Using PET-OMat-S in UPET 0.3.1, we calculate the shear modulus of 10 crystals that contain hafnium one by one until a value of 87 GPa, within 4 GPa, is found. Earlier calculations provide the formation energy of each candidate, listed as follows.

| candidate | structure | formation energy (eV/atom) |
|---|---|---|
| HfSi5Ge2C4 | Pmm2 | 0.127 |
| Hf3MoN4 | Cmmm | -1.440 |
| HfTa2N3 | P-6m2 | -1.080 |
| Hf3Ru3BiP2 | P-6 | -0.680 |
| Hf3Co4Ni2Si6 | Fmmm | -0.747 |
| Zr3HfTi2N6 | Cm | -1.769 |
| CaHfMn4Si4 | C2/m | -0.500 |
| HfNbGa4 | Pmmm | -0.198 |
| Hf4CdPt | C2/m | -0.382 |
| ZrHfMo4N6 | P3m1 | -0.742 |

Earlier results for crystals that contain hafnium link a higher formation energy to a lower shear modulus in most cases, and the candidates are chosen accordingly.

HfTa2N3 is calculated first and gives a shear modulus of 140 GPa. The value is too high. We therefore turn to Hf4CdPt, whose formation energy is higher at -0.382 eV/atom, and obtain 46 GPa. The linear estimate from the last two results places the target near a formation energy of -0.686 eV/atom. The closest remaining candidate is Hf3Ru3BiP2, at -0.680 eV/atom, which yields 63 GPa. To raise the result, we select Hf3Co4Ni2Si6, with a lower formation energy of -0.747 eV/atom. Its value is 87 GPa. The value for Hf3Co4Ni2Si6, 87 GPa, meets the target of 87 GPa after four runs.